VASP calculations with mBJ guide the search. The target is a minimum direct gap of 2.414 eV for Al4Ga2AsP5 (Cm), within 0.005 eV. We vary the biaxial strain in the (001) plane. The crystal structures come from an earlier relaxation with r2SCAN. We restrict the search to the settings we can compute, which are 0, +1, +2 and +3 %.

The first run, at 0 %, gives 2.341 eV. With the first run placed at the extreme end of the range and its result too low, the search could only move in one direction. +2 % was therefore tried next, giving 2.411 eV. This is close enough. We end the search here.